Search over share of Al replaced by Sc for a target formation energy of Al3GaO6 (R3)

The aim is a formation energy of -2.902 eV/atom for Al3GaO6 (R3), within 0.020 eV/atom, and the share of Al replaced by Sc needed for it is determined by calculation (PBEsol, VASP 6.6.1). Calculations can be carried out only at the following settings: 0, 33.3, 66.7 and 100 %.

A first run was made at 100 %, giving -3.185 eV/atom. The first run used an extreme setting and gave too low a value. The search can therefore proceed in one direction only, and 33.3 % is selected next. The result is -2.937 eV/atom. The direction of the last step was correct, but it did not go far enough. At 0 %, further on, -2.847 eV/atom was obtained. With 33.3 %, the closest result of -2.937 eV/atom is obtained, but it is not within the tolerance. The target of -2.902 eV/atom is enclosed by the results for the neighbouring settings 0 % and 33.3 %. If a straight line is drawn between these two results, the target is reached at about 20 %.

All completed runs are given in the following table, listed in the order in which they were made.

| share replaced (%) | formation energy (eV/atom) |
|---|---|
| 100 | -3.185 |
| 33.3 | -2.937 |
| 0 | -2.847 |